The mean nearest-neighbour distance of Gd3SbC (Pm-3m) is to be brought to 2.6553 Å (tolerance 0.0020 Å) by varying the share of Gd replaced by Y. Each run uses PBE in VASP 6.6.1. Runs can be set up at 0, 33.3, 66.7 and 100 %. Intermediate settings are not possible.

Initial setting 0 %. Result: 2.6694 Å.
The starting setting was the end of the available range, and its value was too high. The search can move in one direction only. Next: 66.7 %, giving 2.6455 Å.
A linear estimate gives about 39 %. Run at 33.3 %, nearest possible: 2.6554 Å.
That meets the target 2.6553 Å within tolerance. Search stopped after three runs.